Our aim is a crystal with a surface energy of 2.075 J/m², within 0.080 J/m², among 13 films that contain ruthenium. We calculate candidates one after the other with PBEsol in VASP. Earlier calculations give the mean nearest-neighbour distance for each candidate, as the table lists.

| candidate | crystal structure | film | mean nearest-neighbour distance (Å) |
|---|---|---|---|
| Co2Ru(0001) | CdI2 type | 18.3 Å | 2.471 |
| Mn2RuSi(110) | F-43m | 4.0 Å | 2.415 |
| Al3NiRu2(010) | Cmmm | 18.5 Å | 2.516 |
| IrRuO4(010) | Cmmm | 12.6 Å | 1.940 |
| Ta3Ru(110) | P4/mmm | 6.8 Å | 2.690 |
| CoRuSiGe(001) | P2_1 | 9.4 Å | 2.339 |
| TiTaRu2(110) | P4/mmm | 8.7 Å | 2.605 |
| Al4RuMo(010) | Cmmm | 12.7 Å | 2.577 |
| Ir6Ru(100) | C2/m | 8.5 Å | 2.608 |
| Ba2RuO4(001) | I4/mmm | 13.3 Å | 2.201 |
| RuAsN(100) | Pmn2_1 | 7.1 Å | 1.938 |
| Co3IrRu(110) | I4mm | 5.5 Å | 2.409 |
| TaRu3(111) | Cu3Au type | 8.9 Å | 2.621 |

For films that contain ruthenium, earlier results show that the surface energy mostly rises with the mean nearest-neighbour distance, with a larger mean nearest-neighbour distance giving a higher surface energy. This steers the search.

The search begins with Ba2RuO4(001). Its surface energy is 0.450 J/m².

We are below the target and move to a larger mean nearest-neighbour distance: Ta3Ru(110), at 2.690 Å, yields 2.949 J/m².

By linear estimate from the last two results, the target lies near a mean nearest-neighbour distance of 2.519 Å. The closest remaining candidate, Al3NiRu2(010) at 2.516 Å, gives 2.484 J/m².

The linear estimate through the last two points is a mean nearest-neighbour distance of 2.363 Å. The nearest candidate still open is CoRuSiGe(001), with 2.339 Å. The result is 2.126 J/m².

This is the crystal in question, and the search ends after four runs.